**Finding the biaxial strain in the (001) plane that gives TaNbAl2O8 (Cm) the minimum direct gap we want**

Suppose we want the minimum direct gap of TaNbAl2O8 (Cm) to be 3.66 eV, give or take 0.01 eV. What biaxial strain in the (001) plane is needed? Calculations with PBE, using SIESTA 5.4.2, will tell us. These calculations start from crystal structures that had been relaxed with another method, namely PBEsol. Only the following settings are available for the runs: 0, +1.2, +2.4 and +3.6 %.

We begin at 0 %, which gives 3.84 eV.

Our first run sat at one end of the range of settings, and the value it gave was too high. The only way forward is towards the other end, so we try +2.4 % next and obtain 3.72 eV.

A linear estimate from the last two runs points to about +3.6 %. The nearest setting we can use is +3.6 %, and it gives 3.66 eV.

That falls within the tolerance, and the search is complete.

Here, in order, is the full list of runs that we have just worked through.

```json
[
  {"strain (%)": 0, "minimum direct gap (eV)": 3.84},
  {"strain (%)": 2.4, "minimum direct gap (eV)": 3.72},
  {"strain (%)": 3.6, "minimum direct gap (eV)": 3.66}
]
```